We want to find which of 12 films that contain sulfur has an electron affinity of 3.95 eV, within 0.10 eV. We calculate the electron affinity for one candidate at a time with revTPSS in VASP. The calculations use crystal structures that we relax beforehand with r2SCAN.

From earlier calculations, I already know the band gap of every candidate:

| candidate | crystal structure | film | band gap (eV) |
|---|---|---|---|
| PbS(001) | rock salt | 11.9 Å | 1.50 |
| BPS4(100) | I-4 | 13.2 Å | 2.32 |
| Pb5SeS4(100) | C2/m | 6.2 Å | 0.78 |
| Pb3Se2S(001) | Immm | 19.2 Å | 0.31 |
| Cd2SeS(100) | Pmn2_1 | 8.6 Å | 1.70 |
| TiSnS4(110) | Imma | 5.0 Å | 1.03 |
| CsCSN(100) | Pnma | 4.0 Å | 4.56 |
| PbSO3(010) | P2_1/m | 5.3 Å | 3.56 |
| Cd3Se2S(010) | Cmc2_1 | 11.0 Å | 1.43 |
| Mg4Se3S(11-20) | P-6m2 | 11.1 Å | 2.55 |
| SrS(001) | rock salt | 17.9 Å | 2.53 |
| CdHgS2(100) | Pmn2_1 | 12.7 Å | 1.25 |

Earlier results for films that contain sulfur show that those with a larger band gap mostly have a smaller electron affinity. I use this to guide the choice. The first candidate is CsCSN(100), and its electron affinity is 1.32 eV. With the result below the target, we turn to a smaller band gap. The candidate PbS(001) has a band gap of 1.50 eV and gives 3.00 eV. The value falls short of the target. We therefore try Pb5SeS4(100), which has a smaller band gap of 0.78 eV, and obtain 3.89 eV. This matches 3.95 eV within the tolerance, so the search ends here after three runs.